## Which of the crystals of space group Fm-3m has the wanted effective electron mass

Which of 11 crystals of space group Fm-3m has an effective electron mass of 0.44 mₑ, within 0.01 mₑ? The effective electron mass is calculated for one candidate at a time with PBE in CP2K. The crystal structures used here were relaxed beforehand with r2SCAN.

Earlier calculations provide the band gap of every candidate. The table shows them.

```
candidate	band gap (eV)
HfTiGe2O6	1.72
Sr2HfPbO6	2.65
Ca2ZrHfO6	3.50
Ba2TiSnO6	2.77
Cs2InAgF6	2.10
Ba2HfTiO6	2.37
Sr2ZrPbO6	2.69
Ba2ZrPbO6	2.28
Sr2TiPbO6	1.90
Ba2ZrHfO6	3.32
Li8I7Cl	3.80
```

Among crystals of space group Fm-3m, those with a larger band gap mostly have a larger effective electron mass. Earlier results show this. The search uses it.

The search starts with Ca2ZrHfO6, whose effective electron mass is 0.51 mₑ. The result is above the target, so a crystal with a smaller band gap comes next. This is Ba2TiSnO6, with 2.77 eV. Its result is 0.46 mₑ. By a straight line through the last two results, the target lies near a band gap of 2.48 eV. Ba2HfTiO6 comes closest among the rest (2.37 eV) and gives 0.63 mₑ. Ba2HfTiO6 moved the result the wrong way despite its band gap. The band gap does not decide everything. The search continues. Since we are above the target, we look for a smaller band gap. For HfTiGe2O6 it is 1.72 eV, and the result is 0.28 mₑ. A straight line through the last two results reaches the target at a band gap near 2.02 eV. The closest candidate still left is Cs2InAgF6 (2.10 eV), which gives 0.44 mₑ. Its value meets the target of 0.44 mₑ. This is the crystal that was looked for.